Here is the question. Which of these 11 crystals that contain niobium has a density of 5.51 g/cm³, within 0.20 g/cm³? We calculate the density one candidate at a time, with RPBE in SIESTA. For each candidate, the mean atomic mass is already known. Here it is:

```
candidate	structure	mean atomic mass (u)
Ba2YNbO6	Fm-3m	55.2
K2NbSbO6	Fm-3m	38.9
HfNbCN	R3m	74.4
HfNbCo4Si4	Cmmm	61.9
NbNi3	Cu3Au type	67.2
Li2TaNbO6	R3	38.4
TaNbMo	I4mm	123.3
NbCo3	Cu3Au type	67.4
KNaNbSbO6	F-43m	37.3
HfNbV2O8	P2	41.8
HfNbC2	P4/mmm	73.9
```

For crystals that contain niobium, a higher mean atomic mass mostly goes with a higher density. That is what earlier results show. So it guides which candidate we pick.

1. The first candidate is HfNbC2. Its density comes out at 10.16 g/cm³.
2. The result is too high, so the next mean atomic mass should be lower. KNaNbSbO6 has 37.3 u. It gives 4.68 g/cm³.
3. Fit a line through the two latest results. It suggests a mean atomic mass of roughly 42.8 u. Among the rest, HfNbV2O8 is closest with 41.8 u. That gives 5.41 g/cm³.

This meets 5.51 g/cm³ within the tolerance. So the search has found its crystal.